This section follows a search for the biaxial strain in the (001) plane that brings the band gap of ZnTe (zinc blende) to 2.12 eV, with a tolerance of 0.02 eV, based on HSE06@PBE runs in GPAW 26.7.0. Each structure entered these calculations after a prior relaxation with PBEsol. Runs are available at -0.8, 0, +0.8 and +1.6 % and at no other settings, which means the setting in question can only be one of these.

Starting at 0 %, the calculation gives 2.23 eV. Since the value is too high and one run cannot indicate the direction, a second calculation is carried out at +0.8 %, with a result of 2.15 eV. The last step went in the right direction but not far enough, so the next run goes further, to +1.6 %, and gives 2.07 eV. Although 2.12 eV falls between the results of the adjacent settings +0.8 % and +1.6 %, neither lies within the tolerance, so the search ends without a match. The best available setting is +0.8 %, giving 2.15 eV, and interpolating linearly between the two results gives about +1.10 %.